**Search among crystals of three elements for a prescribed maximum zone-centre phonon frequency without LO shift**

Target: a maximum zone-centre phonon frequency without LO shift of 611 cm⁻¹ within 20 cm⁻¹, among 9 crystals of three elements. Each candidate was calculated individually with PET-MAD-S 1.6 using UPET. The table below lists the mean nearest-neighbour distance of each candidate as known from earlier calculations.

```
candidate  structure  mean nearest-neighbour distance (Å)
Ba2CaF6        P-3m1                               2.4897
Na5LiS6         Amm2                               2.4733
LaOs4Bi12       Im-3                               2.7767
HfSiC2           R3m                               1.9584
ZrMoN2          C2/m                               2.1923
Nb2AlC      P6_3/mmc                               2.3535
Ti5W3C4          R3m                               2.1037
HfTiSe4           Pc                               2.5780
RuWO4        P-42_1m                               1.9347
```

Within crystals of three elements, earlier results link a larger mean nearest-neighbour distance to a lower maximum zone-centre phonon frequency without LO shift in most cases. The candidates were chosen on this basis.

First, HfTiSe4 was calculated. The result is 260 cm⁻¹. The value lies below the target. Ti5W3C4, whose mean nearest-neighbour distance is smaller at 2.1037 Å, was calculated next and gives 665 cm⁻¹. Linear estimate: a mean nearest-neighbour distance of about 2.1669 Å. Nearest remaining candidate: ZrMoN2, with 2.1923 Å. Result: 606 cm⁻¹. With this result within the tolerance, the search is complete. It required three runs.